### Choosing the share of Ca replaced by Cd that gives CaF2 (fluorite) a target transverse speed of sound

Problem: at which share of Ca replaced by Cd does the transverse speed of sound of CaF2 (fluorite) reach 2.9 km/s, within 0.1 km/s? We answer this with r2SCAN calculations in VASP. Calculations are available only at the following settings: 0, 25, 50, 75 and 100 %.

Starting at 100 %, the calculation yields 2.4 km/s. Our first choice was an extreme setting, and it produced a value that is too low. Only one side of the range is left to search. Running 75 % gives 2.6 km/s. The last step helped but did not go far enough. At 50 % the result is 2.9 km/s. This is within the tolerance, so the search ends.

Below, the runs just described are set out in the order they were performed.

```
share replaced (%)  transverse speed of sound (km/s)
100                                              2.4
75                                               2.6
50                                               2.9
```